# Finding the biaxial strain in the (0001) plane at which ZnHgSeS (R3m) reaches a given density

We wish to determine the biaxial strain in the (0001) plane for which ZnHgSeS (R3m) has a density of 6.496 g/cm³, allowing a tolerance of 0.010 g/cm³. Each trial is a calculation with PBEsol, carried out in VASP. Calculations are available only at the following settings: 0, +1, +2 and +3 %.

Starting at 0 %, we obtain 6.574 g/cm³.

As the value found so far is too high and stretching a crystal usually lowers its density, the search continues with +2 %. The result at this setting is 6.416 g/cm³.

Drawing a straight line through the two most recent points, we expect the target at roughly +1.0 %. The closest setting we can use is +1 %. It gives 6.494 g/cm³.

This agrees with the target within the tolerance, and the search concludes.

We now collect the runs described above in a single table, keeping the order in which they were made.

| strain (%) | density (g/cm³) |
|---|---|
| 0 | 6.574 |
| 2 | 6.416 |
| 1 | 6.494 |